The goal is a minimum optical phonon frequency of 114.0 cm⁻¹, within 3.0 cm⁻¹. The candidates are 13 crystals of space group C222. We calculate them one after the other with PET-OMat-S, using UPET 0.3.1. We already know the bulk modulus of every candidate from earlier calculations:

```
candidate,bulk modulus (GPa)
Ga6AsP5,73
HfTa2Si4Ge2,160
Ta3Si4As2,162
Nb3Si4As2,158
Ta2NbSi6,178
ZrHf2TaSi8,140
ZrHf3O8,183
TaVSi4,178
ZrTaW2Si8,178
NiCuSn8,43
ZnBeCd3Te4Se,42
ZrTa2Si6,161
HfTi2NbO8,177
```

Earlier results for crystals of space group C222 show a pattern. Those with a higher bulk modulus mostly have a higher minimum optical phonon frequency. This guides our choice.

1. First we calculate ZrTaW2Si8. Its minimum optical phonon frequency is 107.3 cm⁻¹.
2. Too low. We move to a higher bulk modulus and choose ZrHf3O8, whose bulk modulus is 183 GPa. The result is 112.5 cm⁻¹.

This value is close enough to 114.0 cm⁻¹. We have found our crystal.